Among 10 crystals that contain tungsten, I searched for one with a mean nearest-neighbour distance within 0.0300 Å of 1.9564 Å, calculating the candidates one at a time with revPBE in SIESTA 5.4.2. The table below gives the known mean atomic mass of every candidate.

```
candidate	structure	mean atomic mass (u)
TaWO4	Cmmm	71
HfWO4	Cmmm	71
NbWO4	Cmmm	57
WO2	rutile	72
VWO4	Cmmm	50
Zr2Nb2WC5	R-3m	61
TiW	Cmmm	116
WSi2	I4/mmm	80
Nb3W	P4/mmm	116
Ti3WO8	Cmmm	38
```

For crystals that contain tungsten, earlier results indicate that a higher mean atomic mass mostly goes with a larger mean nearest-neighbour distance, and I chose the candidates with this in mind.

My first calculation was for NbWO4. The result is 2.0150 Å.

Too high, so I looked for a lower mean atomic mass and took VWO4 (50 u). The result is 1.9767 Å.

I stopped at VWO4, which gives 1.9767 Å and so meets the target.